We are looking for a crystal with a formation energy of −0.86 eV/atom, within 0.03 eV/atom, among 14 crystals that contain hafnium. The formation energy of each candidate is calculated with PET-OMat-S in UPET 0.3.1, one by one. We can start from earlier results, which give the following values of mean nearest-neighbour distance for the candidates.

```
candidate            mean nearest-neighbour distance (Å)
Hf3WSi8 (Amm2)                                     2.552
HfNb2CN2 (C2/c)                                    2.195
HfCo6Si3Ge3 (P-6m2)                                2.390
HfVCN (P4/mmm)                                     2.154
HfV4N5 (I4/m)                                      1.992
HfPd3 (P6_3/mmc)                                   2.813
HfNiRuSi2 (I-4m2)                                  2.445
HfIn (Pnma)                                        2.873
HfSi2N4 (I-42d)                                    1.795
HfV7N8 (P2/m)                                      2.040
Hf5CN4 (I4/m)                                      2.262
Hf6CoNi3Si6 (Cm)                                   2.451
Hf2Al3 (Fdd2)                                      2.730
HfTiSi2 (Pmmm)                                     2.680
```

The choice is guided by a pattern seen earlier in crystals that contain hafnium. Those whose mean nearest-neighbour distance is larger mostly have a higher formation energy.

First up is HfV7N8, and its formation energy is −1.12 eV/atom.

That falls short of the target, which points to a larger mean nearest-neighbour distance. The choice is Hf5CN4, with a mean nearest-neighbour distance of 2.262 Å, and it comes out at −1.68 eV/atom.

Contrary to the rule of thumb, Hf5CN4 takes us further from the target. The mean nearest-neighbour distance is clearly not the whole story, but the search continues. Since the value falls short, we look for a larger mean nearest-neighbour distance and choose HfPd3, with 2.813 Å. Its result is −0.87 eV/atom.

With this result, the search is over: this is the crystal we wanted, found after three runs.